Which of 11 crystals that contain tin comes to an effective electron mass of 0.24 mₑ, give or take 0.01 mₑ? To find out, MS2 calculations in GPAW 26.7.0 are run for one candidate at a time. Atomic positions and cells were taken from a prior relaxation with PBEsol.

Values of the band gap from earlier calculations are available for all candidates and are shown below.

<table>
<tr><th>candidate</th><th>structure</th><th>band gap (eV)</th></tr>
<tr><td>K2SnCl6</td><td>Fm-3m</td><td>2.99</td></tr>
<tr><td>MgSnO3</td><td>R-3</td><td>3.10</td></tr>
<tr><td>CdSnO3</td><td>R-3</td><td>1.35</td></tr>
<tr><td>HfGe2SnO8</td><td>I-4m2</td><td>2.83</td></tr>
<tr><td>SrSnO3</td><td>R-3</td><td>3.22</td></tr>
<tr><td>SnSiO4</td><td>P-4m2</td><td>1.70</td></tr>
<tr><td>CsRbSnCl6</td><td>F-43m</td><td>3.11</td></tr>
<tr><td>SnO2</td><td>rutile</td><td>1.40</td></tr>
<tr><td>Cs2SnI3Br3</td><td>Fmm2</td><td>0.74</td></tr>
<tr><td>Si6Ge5Sn</td><td>P3m1</td><td>0.44</td></tr>
<tr><td>HfSi2SnO8</td><td>I-4m2</td><td>3.41</td></tr>
</table>

Earlier results for crystals that contain tin show that those with a larger band gap mostly have a larger effective electron mass, and this guides the choice of candidates.

1. The crystal SnO2 comes first, and its effective electron mass turns out to be 0.19 mₑ.
2. To bring the result up, a crystal with a larger band gap is needed, and SnSiO4, with a band gap of 1.70 eV, gives 0.24 mₑ.

The value is close enough to the target of 0.24 mₑ, so the search ends with this crystal.